Biaxial strain in the (100) plane needed for a chosen density in TiTaGe4 (F222)

Target: a density of 8.76 g/cm³ for TiTaGe4 (F222), within 0.01 g/cm³. Setting: biaxial strain in the (100) plane. Method: PBE in GPAW. Runs can be done only at -0.5, 0, +0.5 and +1 %, and at no other settings.

Run one is at 0 % and comes out at 8.82 g/cm³. The value so far is too high. Since stretching a crystal usually lowers its density, the next run uses +1 %, which gives 8.70 g/cm³. A linear estimate from the last two runs points to about +0.50 %. The closest setting we can use is +0.5 %, and it gives 8.76 g/cm³. That is within tolerance of the target, so the search stops here after three runs.